The aim is to find the biaxial strain in the (001) plane at which the density of K3SiF7 (P4/mbm) reaches 2.906 g/cm³, within 0.004 g/cm³. Calculations with PBEsol in GPAW 26.7.0 are used to answer this. Calculations are available only at the settings -2.25, -1.5, -0.75 and 0 %.

A first calculation at 0 % gives a value of 2.854 g/cm³.
The value so far is too low. Since stretching a crystal usually lowers its density, the next run used -0.75 %, which gave 2.882 g/cm³.
A straight line through the last two runs reaches the target at about -1.39 %. The nearest available setting is -1.5 %, which gives 2.909 g/cm³.
The result falls within the tolerance, which ends the search after three runs.